The aim is to find the biaxial strain in the (001) plane at which Al2GeSe (I-42d) has a minimum direct gap of 1.63 eV, to within 0.01 eV. Calculations use rSCAN in GPAW. Before these calculations, all structures had been relaxed with r2SCAN. Calculations can be done at 0, +1, +2 and +3 % only.

The first run, at +3 %, gives 1.47 eV. The first run was at an end of the available range, and the result came out too low. This leaves settings on one side only. The next choice is +2 %, which gives 1.55 eV.

From a straight line through the last two points, the target lies at about +1.0 %. The run at +1 % gives 1.64 eV. That is close enough to 1.63 eV. No further runs are needed.